# Search over pressure for a target lattice parameter a in Sr3ZrHfTiO9 (Amm2)

For Sr3ZrHfTiO9 (Amm2), we vary the pressure until the lattice parameter a matches 3.990 Å within 0.004 Å. All runs use rev-vdW-DF2 in CP2K. The available settings are limited to 0, 3, 6 and 12 GPa.

We start at 0 GPa and obtain 4.078 Å. So far the result is too high. From physics, pressure usually shortens the lattice parameters. This points to 3 GPa, and the run gives 4.054 Å. A straight line through the last two runs reaches the target at about 11.0 GPa. The nearest available setting is 12 GPa, which gives 3.992 Å. The result meets the target of 3.990 Å within the tolerance, so the search stops after three runs.

The following table collects every run from this section, in the order of execution.

| pressure (GPa) | a (Å) |
|---|---|
| 0 | 4.078 |
| 3 | 4.054 |
| 12 | 3.992 |